# Finding a wanted volume per atom among crystals that contain zirconium

The task is to find, among 8 crystals that contain zirconium, a crystal with a volume per atom of 11.796 Å³, within 0.500 Å³. Each candidate is calculated in turn with vdW-DF-C09 in SIESTA. For every candidate, the mean atomic mass is already known and listed here.

| candidate | structure | mean atomic mass (u) |
|---|---|---|
| ZrHfN2 | P-6m2 | 74.43 |
| ZrHf2Te2S4 | C2/m | 92.40 |
| ZrTiSe4 | P2/m | 75.83 |
| ZrMo2 | cubic Laves | 94.37 |
| ZrNF | half-Heusler | 41.41 |
| BaSrZrTiO6 | Pmm2 | 46.00 |
| ZrHf2Se5S | P3m1 | 97.24 |
| ZrWN | Cm | 96.36 |

We let earlier results for crystals that contain zirconium guide the choice. In those, the ones with a higher mean atomic mass mostly have a larger volume per atom. For ZrHf2Te2S4, the first candidate, we obtain 24.959 Å³. That is too high, so the next candidate should have a lower mean atomic mass: ZrNF, with 41.41 u. It gives 11.540 Å³. That lies close enough to 11.796 Å³, so this is the crystal the search was meant to find.